**Selection among crystals of space group P-4m2 by elastic constant C12**

To identify which of 12 crystals of space group P-4m2 has an elastic constant C12 of 42.0 GPa within 7.0 GPa, we compute the elastic constant C12 of individual candidates sequentially with SevenNet-0 in SevenNet.

The volume per atom of each candidate, known from earlier calculations, is listed below.

| candidate | volume per atom (Å³) |
|---|---|
| ZrNbO4 | 11.407 |
| TiNbO4 | 10.434 |
| HfNbO4 | 11.243 |
| Al2SbAs | 26.549 |
| MgCdTe2 | 35.380 |
| ZnCdO2 | 14.584 |
| GaInP2 | 23.490 |
| Mn2NiCuSb2 | 18.163 |
| InBN2 | 10.325 |
| SiGeSnPb | 30.652 |
| MnFeNi3Pd3 | 13.091 |
| In2AsP | 27.742 |

Within crystals of space group P-4m2, a larger volume per atom has mostly been found together with a lower elastic constant C12 in previous results, and this observation informs which candidate is examined next. The search starts with ZnCdO2, which gives 68.4 GPa. The result being too high, the search proceeds to Mn2NiCuSb2, whose volume per atom of 18.163 Å³ is larger. It returns 71.5 GPa. The result for Mn2NiCuSb2 moved away from the target, contrary to the rule of thumb, indicating that the volume per atom is not the only factor. The search continues. With the result too high, GaInP2 is selected for its larger volume per atom (23.490 Å³). Its calculated value is 40.8 GPa. Its result meets the target of 42.0 GPa, so this is the crystal that was looked for.